Adjustment of share of Pd replaced by Pt to reach a specified volume per atom for Li2Pd3SN8 (R-3m)

For Li2Pd3SN8 (R-3m), the share of Pd replaced by Pt yielding a volume per atom of 10.726 Å³ to within 0.010 Å³ is sought. r2SCAN calculations with the unnamed plane-wave code are used for this purpose. The accessible settings were limited to 0, 33.3, 66.7 and 100 %, and no intermediate values were considered.

An initial run at 100 % yields 10.839 Å³.

The value from the first run at an extreme setting was found to be too high, which left settings on one side only. 66.7 % was taken next and gave 10.733 Å³. The result falls within the tolerance, and the search was terminated at this point.